Which of 11 crystals that contain gallium has a volume per atom of 17.38 Å³, to within 0.70 Å³? The volume per atom is calculated for one candidate at a time, with PBEsol in VASP 6.6.1. For every candidate, the mean atomic mass is already known and is given in the following table.

| candidate | structure | mean atomic mass (u) |
|---|---|---|
| NaGaTe2 | I-42d | 87.0 |
| AlGaIn2Sb2As2 | Cm | 90.0 |
| ZrGa3 | I4/mmm | 75.1 |
| ScGaB2N4 | Amm2 | 24.0 |
| YAlGa4N6 | Cm | 39.9 |
| Ga2In2As3N | Pm | 76.0 |
| VGa2 | P6_422 | 63.5 |
| Mn3Ga2Co6Sn | P-3m1 | 64.7 |
| GaAgSO | Pmm2 | 56.4 |
| Zn6Al3GaO12 | Cm | 33.4 |
| BaMgGa | P4/nmm | 77.1 |

Previous work on crystals that contain gallium shows that a higher mean atomic mass mostly comes with a larger volume per atom, which gives us a sensible order in which to try the candidates.

The first candidate is Ga2In2As3N, whose volume per atom comes out at 21.80 Å³.

Since the value is too high, we try Mn3Ga2Co6Sn, whose mean atomic mass is lower at 64.7 u. The result is 11.74 Å³.

The last two results, joined by a straight line, point to a mean atomic mass near 71.0 u. We therefore try ZrGa3 (75.1 u), the nearest remaining candidate, and obtain 16.72 Å³.

As this falls within the tolerance, the search ends with this crystal, after three runs in total.